The task is to find, among 12 crystals of space group Pm, one with a Debye temperature of 641.70 K within 20.00 K. Candidates are calculated one after another using SevenNet-l3i5 in SevenNet 0.13.0. Earlier calculations give the mean nearest-neighbour distance of each candidate, as listed in the table below.

| candidate | mean nearest-neighbour distance (Å) |
|---|---|
| Zr4PdPt3Si4 | 2.590 |
| Ni3IrSi4 | 2.318 |
| TiV3Co3PdSi4 | 2.366 |
| CoPdPt2Si4 | 2.373 |
| TiV3CoPd3Si4 | 2.407 |
| CoPt3Ge4 | 2.455 |
| Hf2NiPt5Si8 | 2.461 |
| Co5Pd3 | 2.502 |
| Ni6Ir2Si3Ge | 2.324 |
| ZnAl6SnN8 | 1.913 |
| Hf4V2C3N3 | 2.152 |
| Zn6WMoN8 | 1.947 |

Earlier results for crystals of space group Pm show that those with a larger mean nearest-neighbour distance mostly have a lower Debye temperature, and we use this to guide the choice. The first candidate is Hf2NiPt5Si8, whose Debye temperature comes out at 175.82 K. Too low. A smaller mean nearest-neighbour distance should help, so ZnAl6SnN8 is next, with a mean nearest-neighbour distance of 1.913 Å. It gives 704.38 K. The last two results, joined by a straight line, point to a mean nearest-neighbour distance near 1.978 Å. We therefore try Zn6WMoN8 (1.947 Å), the nearest remaining candidate, and obtain 355.65 K. After three runs, the search stops without a match. Judging by the results so far and the rule that guided the search, the crystal we want should have a mean nearest-neighbour distance between 1.913 Å and 1.947 Å, but none of the untried candidates falls in that range. The closest result was that of ZnAl6SnN8, at 704.38 K.